Searching crystals that contain silicon for a target elastic constant C11

Among 10 crystals that contain silicon, we look for an elastic constant C11 of 163.52 GPa, give or take 7.00 GPa. The candidates are calculated one after another using PET-OMat-S in UPET.

For each candidate, the volume per atom is known from earlier calculations and appears below.

\begin{tabular}{lr}
\hline
candidate & volume per atom (Å³) \\
\hline
CoPd2RuSi8 (R-3m) & 15.03 \\
TaSi6C7 (R3m) & 11.02 \\
NiIr3Si8 (R-3m) & 15.08 \\
ZrWSi2 (P-6m2) & 17.50 \\
Ti3Mo3SiGe2 (P-62m) & 15.58 \\
Si11GeC2 (R3m) & 17.58 \\
LaPd2Si (R-3m) & 20.38 \\
Ta3Si5 (P4/mmm) & 15.26 \\
GdNiSi (P4/nmm) & 18.09 \\
TiSiC2 (R3m) & 11.93 \\
\hline
\end{tabular}

Earlier results give us a hint for crystals that contain silicon. Those whose volume per atom is larger mostly have an elastic constant C11 that is lower, so we pick candidates with that in mind.

The first candidate is TaSi6C7, with an elastic constant C11 of 426.83 GPa. We need to come down, so we try a larger volume per atom: Si11GeC2 at 17.58 Å³, which gives 159.31 GPa. That meets the target of 163.52 GPa, and this crystal is the one we were after.